The objective is an electron affinity of 1.56 eV for MgCl2 (single layer), to within 0.01 eV, by adjusting the biaxial strain in its plane. Each run is an r2SCAN calculation in VASP. Calculations are available only at the following settings: -0.5, 0, +0.5 and +1 %.

A first calculation at 0 % yields 1.58 eV. This is above the target. As a single run does not show in which direction to move, a second run is made at -0.5 %. It gives 1.53 eV. The search ends without a setting that satisfies the tolerance. Between the adjacent settings -0.5 % and 0 % the result crosses 1.56 eV, but neither value is close enough. Of the two, 0 % comes closest with 1.58 eV. Interpolating linearly, the target would be reached at about -0.20 %.